# Selecting from films that contain niobium by their work function

Which of 12 films that contain niobium has a work function of 4.21 eV, within 0.07 eV? We calculate the work function for one candidate at a time with PBEsol in Quantum ESPRESSO. From earlier calculations, the mean nearest-neighbour distance of each candidate is already known, and the table below lists these values.

```
candidate	crystal structure	film	mean nearest-neighbour distance (Å)
NbPd3(100)	I4/mmm	7.8 Å	2.65
NbMoAs2(10-10)	P-3m1	11.5 Å	2.51
HfNbO4(100)	I-4m2	7.9 Å	1.95
HfNb2N3(11-20)	–	9 Å, Hf at the surface	2.15
Ba2TiNbS6(10-10)	P-3m1	11.7 Å	2.55
Nb2CS(11-20)	P6_3/mmc	4.9 Å	2.22
NbO2(001)	C2/m	12.6 Å	1.92
Nb2W4Mo3(001)	–	14 Å, Nb at the surface	2.71
TaNbN2(010)	Pmm2	7.3 Å	2.13
Nb4SbO5(110)	–	10 Å, Sb at the surface	2.04
TaNb2Ru9(0001)	P-3m1	13.3 Å	2.64
Nb2C(11-20)	CdI2 type	7.8 Å	2.11
```

Among films that contain niobium, a larger mean nearest-neighbour distance has mostly gone together with a larger work function in earlier results. This helps us decide which candidate to try.

NbPd3(100) goes first, with a work function of 4.78 eV. Too high, so we move to a smaller mean nearest-neighbour distance and try NbMoAs2(10-10) (2.51 Å). Its result is 4.62 eV. From the last two results, a straight line reaches the target at a mean nearest-neighbour distance of about 2.15 Å. We take HfNb2N3(11-20) (2.15 Å), the nearest remaining candidate, and get 4.15 eV. This crystal meets the target of 4.21 eV within the tolerance, which ends the search after three runs.